Among 11 crystals that contain cadmium, one is sought whose band gap is 3.000 eV, within 0.100 eV. Each candidate is calculated in turn, using HSE06 in VASP. The crystal structures had been relaxed with PBEsol before these calculations.

The following table gives the mean atomic mass of every candidate. This property is known in advance.

```json
[
  {"candidate": "ZnCdTe2 (Cm)", "mean atomic mass (u)": 108.25},
  {"candidate": "MgCd3O4 (P3m1)", "mean atomic mass (u)": 53.19},
  {"candidate": "MgSc4CdS8 (F-43m)", "mean atomic mass (u)": 40.93},
  {"candidate": "Zn2CdTe2Se (P3m1)", "mean atomic mass (u)": 96.22},
  {"candidate": "MgCdC2O6 (R-3)", "mean atomic mass (u)": 25.67},
  {"candidate": "Zn5CdS6 (P3m1)", "mean atomic mass (u)": 52.64},
  {"candidate": "Zn3CdS4 (Pm)", "mean atomic mass (u)": 54.60},
  {"candidate": "ZnCdGe2O6 (R3)", "mean atomic mass (u)": 41.90},
  {"candidate": "ZnCd3TeSe3 (P3m1)", "mean atomic mass (u)": 95.89},
  {"candidate": "Ga2CdS4 (spinel)", "mean atomic mass (u)": 54.30},
  {"candidate": "Cd6Te5Se (P-3m1)", "mean atomic mass (u)": 115.95}
]
```

Earlier results for crystals that contain cadmium show that those with a higher mean atomic mass mostly have a smaller band gap. This guides the choice.

1. The search starts with Cd6Te5Se. It gives 0.000 eV.
2. This lies below the target. A crystal with a lower mean atomic mass is tried next: Zn3CdS4, at 54.60 u. The result is 3.041 eV.

This crystal fits. Two runs were made in all.